### The strain along [0001] under uniaxial stress at which AlAgS2 (P3m1) reaches a chosen band gap

The aim of this search is to find the strain along [0001] under uniaxial stress at which the band gap of AlAgS2 (P3m1) reaches 2.896 eV, within 0.001 eV. The question is answered with HSE06@PBE calculations in GPAW 26.7.0. Before these calculations, the structures were relaxed with a different method, PBEsol. The calculations are possible at the settings -0.75, 0, +0.75 and +1.5 % and at no others.

The initial run is made at 0 % and gives 2.893 eV. The result so far is too low, but with only one point the direction of change is not yet known. A second run at +1.5 % gives 2.759 eV. The last step went in the wrong direction, so the next run is made on the other side, at −0.75 %. It gives 2.896 eV. This is close enough to the target to end the search, which took three runs in total.